The density of V2WMoS8 (Pmm2) as a function of biaxial strain in the (010) plane

Using PBE+D3(BJ) in VASP, we search for the biaxial strain in the (010) plane that gives V2WMoS8 (Pmm2) a density of 5.181 g/cm³, within a tolerance of 0.009 g/cm³. Calculations can be done at -0.75, 0, +0.75 and +1.5 % and at no other settings.

The first run, at 0 %, gives 5.247 g/cm³. So far the result is too high. We know that stretching a crystal usually lowers its density. That points us to +0.75 %, and this run gives 5.186 g/cm³. This is within the tolerance, and no further runs are needed.